Finding the biaxial strain in the (0001) plane at which Hg2SeS (P3m1) reaches a target density

Calculations with PBEsol in Quantum ESPRESSO are used to determine the biaxial strain in the (0001) plane at which the density of Hg2SeS (P3m1) equals 7.99 g/cm³, within a tolerance of 0.02 g/cm³. Only the settings -2.4, -1.2, 0, +1.2 and +2.4 % can be used in the calculations.

A first calculation is made at 0 %. The result is 7.83 g/cm³.

The value obtained so far is too low. Since stretching a crystal usually lowers its density, the next run uses −2.4 %, which gives 8.04 g/cm³.

Since the results at −2.4 % and 0 % enclose the target, −1.2 % is chosen next. The value there is 7.93 g/cm³.

The settings −2.4 % and −1.2 % are neighbours, and the target of 7.99 g/cm³ lies between their results, but neither result is within the tolerance. The closer of the two is −2.4 %, with 8.04 g/cm³. A straight line between the two results reaches the target at about −1.9 %.